For LaCo5 (P6/mmm), the strain along [1-100] under uniaxial stress giving a uniaxial stress of 0.11 GPa within 0.04 GPa is located by calculations with MACE-MPA-0 in MACE 0.3.16. Calculations are available only at the following settings: -1, -0.5, +0.5 and +1 %.

At +1 %, the first run yields 0.30 GPa.

It is known that more stretching needs more tensile stress. As the value was too high, the search moved to -0.5 %, and the result was -0.18 GPa.

From a straight line through the two latest runs, the target lies at about +0.41 %. The nearest setting available is +0.5 %. It gives 0.13 GPa.

This meets the target within the tolerance. In total, three runs were needed.